The task is to pick out, from 12 crystals of four elements, one that has a bulk modulus of 47.81 GPa within 5.00 GPa. We calculate the bulk modulus for a single candidate at a time with PET-MAD-S 1.6, run in UPET. For each candidate we also know the mean nearest-neighbour distance from previous calculations. These values are collected in the following table.

| candidate | structure | mean nearest-neighbour distance (Å) |
|---|---|---|
| Ta3NbAs4P4 | Cm | 2.52 |
| MgAl2InSi2 | Pmn2_1 | 2.66 |
| AlIn3Sb3As | R3m | 2.64 |
| Mg3CdSeS3 | Pmm2 | 2.48 |
| In4SbAs2P | P-42m | 2.63 |
| AlCuSeS | P-4 | 2.33 |
| YScAlN3 | C2/c | 2.13 |
| Ti2TaNbN4 | P2/m | 2.13 |
| Ti2Ta2Si3Ge | Pm | 2.56 |
| Ag2SnSeS2 | Cmc2_1 | 2.47 |
| Y3ScGa2N6 | Cm | 2.06 |
| Zr3NbSi2Ge2 | Pm | 2.61 |

Earlier results for crystals of four elements show that those with a larger mean nearest-neighbour distance mostly have a lower bulk modulus, and we can use this to guide our choice. The first candidate is AlCuSeS, and the calculation gives a bulk modulus of 73.91 GPa. To bring the value down toward the target, we pick a crystal with a larger mean nearest-neighbour distance, namely Ag2SnSeS2 with 2.47 Å. It yields 46.21 GPa. With this result we have found the crystal we were after, and no further calculations are needed. In total, the search for 47.81 GPa took two runs.